### Searching crystals that contain carbon for a target elastic constant C33

This search covers 15 crystals that contain carbon. The goal is an elastic constant C33 of 500.1 GPa within 10.0 GPa, and we calculate candidates one at a time using PET-OMAD-S in UPET 0.3.1. We already have the formation energy for all candidates from earlier calculations. Here they are:

| candidate | structure | formation energy (eV/atom) |
|---|---|---|
| ZrTiC2 | P4/mmm | -0.834 |
| Ta2V2SiC3 | R3m | -0.557 |
| Si7SnC8 | P3m1 | -0.066 |
| TiTa2NbC4 | R3m | -0.767 |
| Sc2Zn2P2C | P-6m2 | -0.534 |
| CsLuScAsC | P4mm | -0.382 |
| ZrGeC2 | P3m1 | 0.252 |
| Ta4VC5 | I4/mmm | -0.631 |
| TaGaC2 | P3m1 | 0.367 |
| Ti4HgPbC2 | P-6m2 | -0.679 |
| Ta5VC6 | P-3m1 | -0.648 |
| VAlC2 | P3m1 | 0.151 |
| ZrSi4C5 | R3m | -0.107 |
| GeSn2C2 | R3m | 0.564 |
| HfNbWC3 | P3m1 | -0.537 |

Earlier results for crystals that contain carbon show that those with a higher formation energy mostly have a lower elastic constant C33, which helps choose where to look next. To start, we calculate GeSn2C2 and get 141.1 GPa. That is too low, so a crystal with a lower formation energy is next: Sc2Zn2P2C, whose formation energy is -0.534 eV/atom. It gives 264.4 GPa. Below the target. ZrTiC2 has a lower formation energy, -0.834 eV/atom, and gives 493.5 GPa. This is the crystal we were looking for, so the search stops here.